At which biaxial strain in the (11-20) plane does the density of GaIn4Sb2P3 (R3m) reach 5.202 g/cm³, within 0.020 g/cm³? I ran WC calculations in SIESTA 5.4.2 to find out. For this check, the available settings are -4.5, -3, -1.5 and 0 %, so the answer has to come from one of those.

The first calculation, at 0 %, gives 5.064 g/cm³. Stretching a crystal usually lowers its density. Given that the value is too low, −3 % is the sensible next setting, and it gives 5.244 g/cm³. Since the target falls between −3 % and 0 %, I tried −1.5 % in between and got 5.153 g/cm³. Between −3 % and −1.5 % there is no other setting, and the target of 5.202 g/cm³ sits between their results. Neither is within the tolerance. The nearer one is −3 %, giving 5.244 g/cm³. Drawing a straight line between the two gives about −2.3 % for the target.